### Locating a given elastic constant C11 among crystals that contain zirconium

The aim was to find which of 11 crystals that contain zirconium had an elastic constant C11 of 287.60 GPa, within 10.00 GPa. The elastic constant C11 was calculated with SevenNet-l3i5+D3(BJ) in SevenNet 0.13.0 for one candidate at a time.

Previously calculated values of the volume per atom for the candidates were as follows.

| candidate | structure | volume per atom (Å³) |
|---|---|---|
| ZrSi4C5 | R3m | 11.40 |
| BaZrO3 | I4/mcm | 15.13 |
| Zr2SeS3 | P3m1 | 22.85 |
| ScZrTiTaO8 | I-4 | 10.65 |
| ZrO2 | P4_2/nmc | 11.48 |
| Zr2BrN2Cl | R3m | 18.04 |
| ZrS2 | CdI2 type | 22.03 |
| ZrGeO4 | I4_1/amd | 12.01 |
| ZrHfSiGeO8 | I-4m2 | 11.42 |
| ZrHfGe2O8 | I-4m2 | 11.84 |
| Zr3Hf2O10 | R-3m | 11.01 |

Earlier work on crystals that contain zirconium had shown a general tendency for a larger volume per atom to accompany a lower elastic constant C11, and the search followed this tendency.

1. For ZrHfSiGeO8, the first candidate, the calculated elastic constant C11 was 377.95 GPa.
2. The value lay above the target, so the search moved to a larger volume per atom. For BaZrO3, with 15.13 Å³, the calculation gave 248.57 GPa.
3. To raise the result, a candidate with a smaller volume per atom was selected, namely ZrGeO4 (12.01 Å³). It gave 348.64 GPa.

The search ended without a match. The results so far, together with the rule that guided the search, placed the volume per atom of the wanted crystal between 12.01 Å³ and 15.13 Å³, but none of the untried candidates had a volume per atom in that range. The closest result was that of BaZrO3, at 248.57 GPa.